### The strain along [0001] under uniaxial stress needed for a chosen Debye temperature in GaAlN2 (R-3m)

For GaAlN2 (R-3m), which strain along [0001] under uniaxial stress brings the Debye temperature to 890 K, within 2 K? We calculate it with PBEsol, using Quantum ESPRESSO 7.5. The settings we can actually compute are -0.8, 0, +0.8 and +1.6 %, and no others.

At 0 % the result is 882 K. This is below the target, and one run is not enough to know which way to move. At -0.8 % the result is 891 K. That lands within the tolerance around the target 890 K, and we stop.